A survey of crystals of space group I4/mmm for a chosen maximum zone-centre phonon frequency without LO shift

To find which of 11 crystals of space group I4/mmm reaches a maximum zone-centre phonon frequency without LO shift of 179 cm⁻¹ within 20 cm⁻¹, the candidates are calculated one after another with MACE at the MACE-MPA-0 level.

Each candidate's mean atomic mass, known from the outset, is collected in the table that follows.

```
candidate    mean atomic mass (u)
LiAu8                         176
SrLi2Ta2Te7                   113
Hf3Nb2Se10                    101
Ni5Pd3                         77
Ba2TiTe4                      119
Zr2Pb3O7                       76
NbAl5Ir2                       77
Mg3H2Cl4                       24
Li2Ta2PbO7                     58
Co4Ni3                         59
FeCo2Pt2                      113
```

Earlier results for crystals of space group I4/mmm show that those with a higher mean atomic mass mostly have a lower maximum zone-centre phonon frequency without LO shift, and this trend guided the choice of candidates.

1. Ni5Pd3 is taken as the first candidate and yields 267 cm⁻¹.
2. Because the last value is too high, Hf3Nb2Se10 is chosen next for its higher mean atomic mass of 101 u, yielding 169 cm⁻¹.

As this result meets the target within the tolerance, this crystal is the one being looked for, and the search was complete after two runs.